## Finding a crystal with a set volume per atom among crystals of space group P2/m

Using r2SCAN+rVV10 in VASP 6.6.1, I calculate the volume per atom of one candidate at a time, looking among 11 crystals of space group P2/m for a value of 13.73 Å³ within 0.30 Å³.

The mean atomic mass is already known for each candidate, as listed below.

| candidate | mean atomic mass (u) |
|---|---|
| MoSnTe4 | 121 |
| TaPtSe4 | 115 |
| MoSnS4 | 57 |
| HfPdSe4 | 100 |
| NbAlAs2Cl2 | 57 |
| ZrWTe4 | 131 |
| Al2Si2TeS | 45 |
| NbAlBi2Cl2 | 101 |
| MoSnSe4 | 88 |
| Y6ScGaN8 | 48 |
| HfPtS4 | 84 |

Within crystals of space group P2/m, earlier results link a higher mean atomic mass to a larger volume per atom in most cases. I let this steer the search. Starting with TaPtSe4, I obtain 22.91 Å³. The result is above the target. Next is Y6ScGaN8, whose mean atomic mass is lower at 48 u. It gives 13.56 Å³. This is the crystal I was looking for, so the search ends here.